The task is to find the share of O replaced by N at which MgZnO2 (P3m1) has a lattice parameter a of 3.276 Å, within 0.001 Å. The calculations use r2SCAN in the unnamed plane-wave code. The available settings are limited to 0, 2.78, 5.56 and 8.33 %.

A first calculation at 0 % yields 3.261 Å. At the extreme setting of the first run, the value is too low. This leaves settings on one side only. The search moves to 5.56 %. It gives 3.277 Å. This is within the tolerance of the target. The search ends with two runs in total.